Finding a crystal with the wanted surface energy among films with (110) faces that contain phosphorus

Goal: find which of 14 films with (110) faces that contain phosphorus comes to a surface energy of 0.587 J/m², within 0.050 J/m². I ran PBEsol in Quantum ESPRESSO, one candidate after another.

Earlier calculations already give the mean nearest-neighbour distance for all candidates. Here they are:

| candidate | crystal structure | film | mean nearest-neighbour distance (Å) |
|---|---|---|---|
| LaP(110) | rock salt | 12.7 Å | 2.88 |
| ScPO4(110) | I4_1/amd | 9.3 Å | 1.64 |
| SrCaPCl(110) | P4/mmm | 15.2 Å | 2.85 |
| WP2(110) | C2/m | 8.7 Å | 2.37 |
| InP(110) | zinc blende | 4.2 Å | 2.48 |
| BaLi4P2(110) | I4_1/amd | 4.9 Å | 2.45 |
| NbP(110) | I4_1md | 5.9 Å | 2.45 |
| SrSnP(110) | P4/nmm | 9.2 Å | 2.63 |
| Al3Sb2P(110) | Cmc2_1 | 12.5 Å | 2.45 |
| GaP(110) | zinc blende | 15.4 Å | 2.34 |
| AlPO4(110) | C222_1 | 10.2 Å | 1.58 |
| Al2AsP(110) | Pmn2_1 | 13.6 Å | 2.36 |
| YPbPS(110) | P4/mmm | 5.7 Å | 2.72 |
| SrCaPBr(110) | P4/mmm | 12.3 Å | 2.92 |

I chose the next candidate using a trend from earlier results for films with (110) faces that contain phosphorus: where the mean nearest-neighbour distance is larger, the surface energy is mostly lower.

1. First candidate: YPbPS(110), with 0.511 J/m².
2. Below the target, so I went to a smaller mean nearest-neighbour distance. InP(110) (2.48 Å) gives 0.569 J/m².

This crystal fits the target within the tolerance, and I stopped the search after two runs.